We want the band gap of Cu2WS4 (single layer) to be 2.29 eV, give or take 0.01 eV. The setting we change is the biaxial strain in its plane. Each run is an HSE06 calculation in Quantum ESPRESSO. The crystal structures were relaxed beforehand with a different method, r2SCAN. The calculations can be done at 0, +1, +2 and +4 %. No other settings are available.

The first try is at 0 %, and it gives 2.31 eV. The first run sat at one end of the settings, and the value was too high. There is nowhere to go but the other way. So the next run uses +2 %, which gives 2.27 eV. A straight line through the last two runs reaches the target at about +1.0 %. The nearest available setting is +1 %. It gives 2.29 eV. That is within the tolerance, so the search stops here.